We calculate the effective electron mass of 16 crystals that contain aluminium one after another, with PBE+D3(BJ) in CP2K 2026.2, until one lands within 0.02 mₑ of 0.14 mₑ. The table lists the band gap of every candidate, taken from earlier calculations.

| candidate | structure | band gap (eV) |
|---|---|---|
| MgAl2S4 | R-3m | 1.99 |
| GaAlN2 | R3m | 2.65 |
| AlAsO4 | P3_221 | 3.84 |
| Al4GaInN6 | Cm | 2.42 |
| AlP | R-3m | 0.68 |
| InAlN2 | P-4m2 | 1.13 |
| AlGa3P4 | R3m | 1.63 |
| Al2In2SbAs2P | Pmm2 | 0.54 |
| AlGa2InS6 | R3 | 0.93 |
| LaAlO3 | cubic perovskite | 3.32 |
| Al5Sb3AsP | R3m | 0.36 |
| Al3In5As4P4 | Cm | 0.59 |
| AlGaO3 | R3m | 1.86 |
| LuAl2GaO6 | R3 | 4.03 |
| SrAl2B2Se7 | R32 | 1.84 |
| AlB5P3N3 | C2 | 1.23 |

In crystals that contain aluminium, a larger band gap usually comes with a larger effective electron mass, according to earlier results. The search relies on this. We start with AlGa2InS6. Its effective electron mass comes out as 0.11 mₑ. The result stays under the target. The next candidate, InAlN2, has a larger band gap (1.13 eV) and gives 0.16 mₑ. This crystal is the one the search looks for, and the search ends after two runs.